Goal: find which of 10 crystals of space group P4/mmm has a formation energy of -0.586 eV/atom, within 0.060 eV/atom. We calculate the formation energy one candidate at a time with PBE in Quantum ESPRESSO 7.5.

Below is the mean nearest-neighbour distance per candidate, as found in earlier calculations.

\begin{tabular}{lr}
\hline
candidate & mean nearest-neighbour distance (Å) \\
\hline
Na2SeO & 2.55 \\
HfNb3 & 2.88 \\
Al2CoNi & 2.48 \\
MnFePt6 & 2.76 \\
Al5Mo3 & 2.70 \\
ScInN2 & 2.30 \\
ZnPd & 2.67 \\
YHF2 & 2.16 \\
TiRuPb2O6 & 2.14 \\
CoNiSi4 & 2.32 \\
\hline
\end{tabular}

In earlier results for crystals of space group P4/mmm, those with a larger mean nearest-neighbour distance mostly showed a higher formation energy. So we lean on the mean nearest-neighbour distance when choosing. Starting with TiRuPb2O6: -1.612 eV/atom. That falls short. Trying a larger mean nearest-neighbour distance with Al2CoNi (2.48 Å) gives -0.591 eV/atom. This one fits -0.586 eV/atom within the tolerance, so the search ends here after two runs.